**Finding a crystal with a target volume per atom among crystals of three elements**

We search 11 crystals of three elements for a volume per atom of 21.1 Å³, within 0.6 Å³, and calculate the volume per atom for one candidate at a time with AM05 in VASP 6.6.1. We already know the mean atomic mass of all candidates, as the following table shows.

| candidate | structure | mean atomic mass (u) |
|---|---|---|
| In2Ni3Au | P6/mmm | 100 |
| KZnF3 | cubic perovskite | 32 |
| Ti4CN3 | Cmmm | 31 |
| SiGe2Sn | P-4m2 | 73 |
| MgHgSe2 | P3m1 | 96 |
| Y2Sc2O | P4/mmm | 57 |
| MgInSb | half-Heusler | 87 |
| Hg5Se2S3 | I-4m2 | 126 |
| CoAuSn | I4/mmm | 125 |
| Pb2SeS | P4/mmm | 131 |
| CaGeN2 | R-3m | 35 |

Among crystals of three elements, a higher mean atomic mass mostly goes with a larger volume per atom, according to earlier results. This guides which candidate I pick next. We begin the search with MgInSb. Its volume per atom comes out as 28.8 Å³. This is above the target, so we pick a crystal with a lower mean atomic mass next: CaGeN2, with a mean atomic mass of 35 u. It gives 17.6 Å³. A straight line through the last two results places the target at a mean atomic mass of about 51 u. Of the remaining candidates, Y2Sc2O comes closest (57 u), and it gives 21.0 Å³. The result falls within the tolerance, so this is the crystal the search is after.